Which of 13 point defects in crystals that contain copper has a defect formation energy of 2.216 eV, within 0.080 eV? The defect formation energy is calculated with PBE in GPAW 26.7.0, one candidate at a time. The table lists the maximum shift of a host atom of each candidate from earlier calculations.

| candidate | crystal structure | defect | max. shift of a host atom (Å) |
|---|---|---|---|
| Ga2Cu2Se3S | C2 | Se vacancy (site 1 of 2), cell of 31 atoms | 0.6 |
| GaCuSe2 | I-42d | Ga vacancy, cell of 31 atoms | 0.2 |
| AlCu | R-3m | Cu-on-Al antisite, cell of 32 atoms | 0.1 |
| Be4AlCu | Imm2 | Cu-on-Be antisite (12-fold site), −4.5% biaxial strain in the (110) plane, cell of 36 atoms | 0.1 |
| InCuGeS4 | I-4 | S-on-Ge antisite, cell of 35 atoms | 0.4 |
| GaInCu2S4 | I-4 | Cu vacancy (site 1 of 2), cell of 31 atoms | 0.1 |
| Cu2ZnSnS4 | I-4 | Zn vacancy, cell of 31 atoms | 0.1 |
| Al5Cu4Ag | C2/m | Cu vacancy (11-fold site), cell of 29 atoms | 0.3 |
| Cu3PS4 | Pmn2_1 | Cu-on-P antisite, cell of 32 atoms | 0.1 |
| TiCu | P4/nmm | Cu vacancy, cell of 31 atoms | 0.1 |
| AlGaCu2S4 | I-4 | Cu vacancy (site 1 of 2), +2.25% biaxial strain in the (001) plane, cell of 31 atoms | 0.1 |
| MgCu2 | cubic Laves | Mg vacancy, cell of 23 atoms | 0.2 |
| Al3Cu | P4/mmm | Al vacancy (next to 8 Al and 4 Cu), cell of 31 atoms | 0.1 |

Among point defects in crystals that contain copper, a larger maximum shift of a host atom has mostly gone with a higher defect formation energy in earlier results. The search uses this to pick the next candidate.

1. First, the Cu vacancy in AlGaCu2S4 is calculated: 0.781 eV.
2. Too low, so the search moves to a larger maximum shift of a host atom. The Cu vacancy in Al5Cu4Ag, with 0.3 Å, gives 0.843 eV.
3. With the value too low, the next candidate is the Se vacancy in Ga2Cu2Se3S, with a larger maximum shift of a host atom (0.6 Å). It yields 2.269 eV.

The crystal matches the target of 2.216 eV. The search ends after three runs.